The minimum direct gap of crystals that contain aluminium and the search for a target value

Goal: a minimum direct gap of 1.2 eV ± 0.2 eV among 12 crystals that contain aluminium. Candidates are calculated one by one (r2SCAN, the unnamed code).

From earlier calculations, the candidates have the following mean nearest-neighbour distances.

```
candidate          mean nearest-neighbour distance (Å)
Al3Sb2P (Imm2)                                   2.480
Sc3AlGa2N6 (Cm)                                  1.971
Al4SiSnO10 (Amm2)                                1.822
AlBO3 (R-3c)                                     1.487
AlGa3P4 (P-43m)                                  2.364
Al2InSbAs2 (P3m1)                                2.549
LuAl2GaO6 (R3)                                   1.923
AlGaInP3 (C222_1)                                2.404
GaAlN2 (C2/m)                                    2.054
YAl2N3 (P2_1/m)                                  2.020
YAl3In2N6 (P3m1)                                 2.172
Al4C3 (R-3m)                                     1.962
```

In earlier results for crystals that contain aluminium, mean nearest-neighbour distances and minimum direct gaps mostly move in opposite directions, a larger mean nearest-neighbour distance going with a smaller minimum direct gap. This guides the choice.

Start with YAl3In2N6: 2.1 eV. Too high. Next is AlGaInP3, whose mean nearest-neighbour distance is larger (2.404 Å). Result: 1.9 eV. To come down, the search turns to a larger mean nearest-neighbour distance: Al2InSbAs2 (mean nearest-neighbour distance 2.549 Å) yields 0.2 eV. A straight line through the last two results puts the target at a mean nearest-neighbour distance of about 2.464 Å. Nearest among those left is Al3Sb2P (2.480 Å), which gives 1.2 eV. This matches 1.2 eV within the tolerance, so this crystal is the one looked for.